Of 13 crystals that contain zirconium, which reaches a volume per atom of 23.018 Å³ (tolerance 0.500 Å³)? Each candidate is calculated in turn with SevenNet-0+D3(BJ) in SevenNet. Listed below, the mean atomic mass of every candidate, known beforehand.

```
candidate,mean atomic mass (u)
ZrI4 (P2/c),119.8
LiZr2BiO6 (P4/mmm),49.4
ZrHf2TiS8 (P2/m),62.7
Zr3HfSe8 (I-42m),90.3
SrMgZrHfO6 (Pmm2),47.8
KScZr2O6 (Amm2),36.2
Sr4ZrSn3O12 (P4/m),49.5
ZrHfSe4 (P2/m),97.6
Zr2HfTiO8 (Pmm2),44.7
Ba2ZrHfO6 (P4/mmm),64.0
Zr2HfTiSe8 (I-42m),86.7
Ba3Zr2HfO9 (P4/mmm),61.1
ZrSi2GeO8 (Cmm2),29.0
```

For crystals that contain zirconium, mean atomic mass and volume per atom have mostly risen together in earlier results: a higher mean atomic mass, a larger volume per atom. Candidates are picked accordingly.

First candidate: KScZr2O6, with a volume per atom of 14.336 Å³.

Since the value is below the target, Ba2ZrHfO6 follows, with its higher mean atomic mass of 64.0 u. It gives 14.880 Å³.

A higher mean atomic mass should raise the result. Candidate Zr3HfSe8 (90.3 u) gives 23.109 Å³.

This crystal is the one sought. Search complete.